Selecting from crystals with the antifluorite structure by their elastic constants C44

Among 9 crystals with the antifluorite structure, we look for one whose elastic constant C44 comes to 210.6 GPa, allowing 2.0 GPa. The elastic constant C44 is obtained with PBEsol in VASP, candidate by candidate. Each candidate has a mean nearest-neighbour distance known from earlier calculations. These values appear in the following table.

| candidate | mean nearest-neighbour distance (Å) |
|---|---|
| K2O | 2.75 |
| Na2O | 2.39 |
| Ca2Si | 3.07 |
| Al2Ni | 2.44 |
| Hg2Ge | 2.85 |
| Al2Pd | 2.55 |
| Cu2S | 2.37 |
| Be2C | 1.87 |
| Al2Pt | 2.55 |

In the search that follows, one guide is the trend seen earlier for crystals with the antifluorite structure: where the mean nearest-neighbour distance is larger, the elastic constant C44 is mostly lower. A first calculation, for Al2Pd, yields an elastic constant C44 of 40.5 GPa. This is too low, so a crystal with a smaller mean nearest-neighbour distance comes next: Be2C, with 1.87 Å. It gives 211.3 GPa. With this result inside the tolerance, the search among the crystals stops here.